The target is a volume per atom of 12.838 Å³ for NaF (rock salt), with a tolerance of 0.010 Å³. The setting to be varied is the strain along [110] under uniaxial stress. All runs use PBE in CP2K 2026.2. Calculations are available only at the following settings: -3, -2, -1 and 0 %.

At 0 %, the starting point, the value is 13.013 Å³.

The current value is too high. We recall that stretching a crystal usually gives it more volume. This points to -1 % as the next setting, and the calculation gives 12.946 Å³.

A straight line through the last two runs reaches the target at about -2.6 %. The nearest available setting is -3 %. It gives 12.813 Å³.

Between -3 % and -1 % the value must pass the target. The setting -2 % lies in that interval. It gives 12.877 Å³.

Neither -3 % nor -2 % gives a result within the tolerance, although the target of 12.838 Å³ lies between them. No other setting lies in between. The closest result is 12.813 Å³, from -3 %. A straight line between the two points meets the target near -2.6 %.